Target: a uniaxial stress of 8.832 GPa (tolerance 1.000 GPa) for TaNb4C5 (C2/m), adjusted through the strain along [010] under uniaxial stress. Method: PET-OMAD-S, UPET. Within this data set, the setting takes the values -3, -1.5, +1.5 and +3 % only.

A first run was made at +1.5 %. It gives 4.474 GPa.

The result is too low. The side of the next step is fixed by the fact that more stretching needs more tensile stress, and the run at +3 % gave 9.290 GPa. With this result inside the tolerance, the search is complete. It required two runs.